This search finds the biaxial strain in the (0001) plane for which WMoSeS3 (P3m1) reaches a band gap of 1.33 eV, with a tolerance of 0.01 eV. Runs use G0W0@PBEsol in VASP. The calculations used structures previously relaxed with PBE+D3(BJ). The answer must come from runs at -4.5, -3, -1.5 and 0 %, since these are the only settings that can be computed.

A first calculation at 0 % yields 1.19 eV. The opening run at the end of the available range fell short of the target. With one side excluded, -3 % is tried next. It gives 1.27 eV.

A linear estimate from the last two runs puts the target at about -5.2 %. The run at -4.5 %, the closest setting, gives 1.33 eV. That meets the target within the tolerance. The search stops here after three runs.